This section describes a search for the biaxial strain in the (001) plane at which the calculated minimum direct gap of CdTe (zinc blende) equals 1.422 eV within 0.006 eV. All runs used HSE06@PBE as implemented in GPAW. Prior to these calculations, the geometries were optimised with PBEsol. Runs are available at 0, +0.5, +1 and +1.5 % and at no other settings.

At 0 %, the calculated value is 1.459 eV. Since the first run was made at an extreme setting and the value obtained was too high, the remaining settings all lie on one side. Of these, +0.5 % is the next, and it gives 1.421 eV.

This lies within the tolerance, and the search ends here. Interpolated between the calculated settings, the exact value 1.422 eV lies at approximately +0.487 %.